Goal: find the biaxial strain in the (001) plane at which the density of states near the Fermi level of ScInCo6N2 (P4/mmm) reaches 0.74 states/eV per atom, within 0.01 states/eV per atom. Calculations with PBEsol in VASP 6.6.1 answer this. We can run at -3, -2, -1 and 0 %, nothing in between.

Run one is at −1 % and gives 0.67 states/eV per atom.

The value is below the target. A single run says nothing about direction, so −3 % is tried as well and gives 0.74 states/eV per atom. Close enough to 0.74 states/eV per atom, and the search stops here.